At which strain along [1-100] under uniaxial stress does the volume per atom of BN (P6_3/mmc) reach 9.006 Å³, within 0.009 Å³? I answer this question with calculations using GFN1-xTB in tblite 0.8.0. Calculations are available only at the following settings: -3.6, -2.4, -1.2 and 0 %.

At 0 %, the starting point, the result is 9.189 Å³.

The value so far is too high. Since stretching a crystal usually gives it more volume, I move to −1.2 %, which gives 9.111 Å³.

A linear estimate from the last two results places the target near −2.8 %. I therefore ran at −2.4 %, the closest setting available, which gives 9.066 Å³.

On a linear estimate from the last two runs, the target lies at about −4.0 %. The next run was therefore at −3.6 %, which is as close as the settings allow, and it gives 9.001 Å³.

With this result inside the tolerance, no further runs are needed. The search took four runs.